This record covers a search among 11 crystals that contain palladium for a net spin moment per atom of 0.6 μB within 0.1 μB. The net spin moment per atom of each candidate was calculated individually, using PBEsol in GPAW 26.7.0. All calculations used structures previously relaxed at the PBE level. Values of density of states near the Fermi level for all candidates, taken from previous calculations, were as follows.

\begin{tabular}{lrr}
\hline
candidate & structure & DOS within 0.2 eV of the Fermi level (states/eV per atom) \\
\hline
Fe2PdPt & P4/mmm & 0.662 \\
MnCoNi3Pd3 & P-4m2 & 1.111 \\
MnFePd2 & P4/mmm & 1.067 \\
MnCoCu3Pd3 & P-4m2 & 1.136 \\
NiPd & NiAs type & 1.832 \\
FeNiPdPt & Pmmm & 0.846 \\
CoNiPdPt & P4mm & 1.174 \\
MnFePdPt & Pmmm & 1.060 \\
Fe2Co2NiPd3 & P2/m & 0.916 \\
Co2PdIrGe2 & P-6m2 & 1.026 \\
FeNi4Pd2Pt & P4mm & 1.243 \\
\hline
\end{tabular}

Earlier results for crystals that contain palladium showed that those with a higher density of states near the Fermi level mostly had a smaller net spin moment per atom. This trend was used to choose the next candidate.

The initial candidate, MnFePd2, yielded a net spin moment per atom of 1.9 μB. With the result too high, the search moved to a higher density of states near the Fermi level: NiPd (1.832 states/eV per atom), which gave 0.5 μB. This crystal fulfilled the target, 0.6 μB, and the search ended after two runs.